**Finding the biaxial strain in the (11-20) plane that gives ScAl2InO6 (R3) a chosen in-plane stress**

At which biaxial strain in the (11-20) plane does the in-plane stress of ScAl2InO6 (R3) come to 3.83 GPa, within 0.50 GPa? We determine this with MACE-MPA-0 in MACE 0.3.16. Calculations are possible at -2, -1, +1 and +2 % and at no intermediate or further settings.

A first calculation at -2 % gives -6.43 GPa. The value so far is too low. Since more stretching needs more tensile stress, the next run moves to -1 %, which gives -3.10 GPa. Drawing a straight line through the last two results, we expect the target at about +1.1 %. The nearest setting, +1 %, yields 2.87 GPa. The direction is right, but the step is too short. At +2 %, further along, the result is 5.53 GPa. No available setting meets the target. The neighbours +1 % and +2 % bracket 3.83 GPa, yet both miss it by more than the tolerance. +1 % comes closest, at 2.87 GPa, and linear interpolation places the target near +1.4 %.